# Which of the films that contain gold has the wanted net spin moment per atom

The question is which of 8 films that contain gold reaches a net spin moment per atom of 0.79 μB within 0.03 μB. Each candidate gets its own LDA calculation in SIESTA. I used structures relaxed with PBEsol as input for these calculations. I list the density of states near the Fermi level of each candidate here, as known from earlier calculations.

```
candidate      crystal structure                     film  DOS within 0.2 eV of the Fermi level (states/eV per atom)
Ti3Au2Pt(110)                  –   7 Å, Pt at the surface                                                        1.3
TiAu(110)                      –   7 Å, Au at the surface                                                        1.3
MnZn2Au(110)              P4/mmm                    7.8 Å                                                        0.6
Ti3Au2Pd(110)                  –   7 Å, Pd at the surface                                                        1.4
Mn2Au5(100)                 C2/m                   13.5 Å                                                        0.4
Ti3CuAu2(110)                  –   7 Å, Cu at the surface                                                        1.4
MnAu4(110)                  I4/m                   13.6 Å                                                        0.4
NiAgAu(0001)                   –  14 Å, Ni at the surface                                                        1.3
```

For films that contain gold, earlier results suggest that the net spin moment per atom is mostly smaller when the density of states near the Fermi level is higher. I pick the next candidate with this in mind.

Starting with Ti3Au2Pt(110), I obtain a net spin moment per atom of 0.11 μB. To bring the value up I go to a lower density of states near the Fermi level: MnZn2Au(110) at 0.6 states/eV per atom gives 0.79 μB. That matches the target of 0.79 μB, so the search ends here after two runs.